To determine at which strain along [001] under uniaxial stress the uniaxial stress of CrTl2Ni3Se4 (P-4m2) comes to 0.086 GPa (within 0.020 GPa), we performed a series of PBE calculations with VASP. Runs can be carried out only at -1, -0.5, +0.5 and +1 %, with no intermediate settings.

At -1 %, the initial run returns -0.183 GPa.

With the current value too low, the choice of the next setting follows from the fact that more stretching needs more tensile stress. Accordingly, +0.5 % is calculated next and yields 0.077 GPa.

This agrees with the target of 0.086 GPa within the tolerance, and the search therefore ends here.